At which pressure does the volume per atom of Ru (hcp) reach 11.9 Å³? A deviation of 0.1 Å³ is allowed. The runs use PBEsol in the unnamed code. The settings at which a calculation may be performed are restricted to -2, 0, 3, 15, 30, 50, 75 and 100 GPa.

The first run is at 0 GPa. It gives 13.3 Å³.

So far the result was too high. It is known that pressure lowers the volume per atom. That pointed to 50 GPa as the next setting. The run gave 11.9 Å³. This result is within the tolerance. In total the search used two runs.